# A search of crystals that contain phosphorus for a prescribed transverse speed of sound

This section searches 8 crystals that contain phosphorus for a transverse speed of sound of 2.459 km/s within 0.100 km/s, calculating one candidate at a time with optB88-vdW in SIESTA 5.4.2. Values of the volume per atom are available for every candidate from prior calculations. They are given in the table.

| candidate | structure | volume per atom (Å³) |
|---|---|---|
| B2PN | P-4m2 | 8.9 |
| Cd2SnPbP4 | I-4 | 27.5 |
| AlBP2 | R3m | 16.6 |
| InP | zinc blende | 26.9 |
| La2PN | P4/mmm | 23.6 |
| Sc2AsPO8 | I-4m2 | 11.3 |
| Y2PN | P4/mmm | 19.0 |
| CdPbP2 | I-42d | 28.4 |

Among crystals that contain phosphorus, a larger volume per atom has mostly gone with a lower transverse speed of sound in earlier results, and the choice is made accordingly.

The first calculation, for Y2PN, yields a transverse speed of sound of 4.106 km/s.

Too high a result calls for a larger volume per atom. The candidate InP, at 26.9 Å³, gives 2.587 km/s.

A linear estimate from the last two results puts the target near a volume per atom of 27.6 Å³. The closest remaining candidate is Cd2SnPbP4, with 27.5 Å³, which yields 2.154 km/s.

For the target of 2.459 km/s, the required volume per atom lies between 26.9 Å³ and 27.5 Å³, as follows from the results collected and the rule applied in the search. No untried candidate has a volume per atom within these bounds, so the search closes with no match. The closest result was that of InP, 2.587 km/s.